For Ge2TeS (P4/mmm), the pressure is varied until the mean nearest-neighbour distance lies within 0.0040 Å of 2.8631 Å. The mean nearest-neighbour distance at each setting is calculated with PBE in CP2K 2026.2. Runs are available only at 0, 1.5, 3 and 6 GPa.

The search starts at 0 GPa, where the value is 2.8885 Å.

Because pressure usually brings the atoms closer together, a value that is too high calls for a move toward 1.5 GPa. That run gives 2.8637 Å.

This is within the tolerance, and the search ends.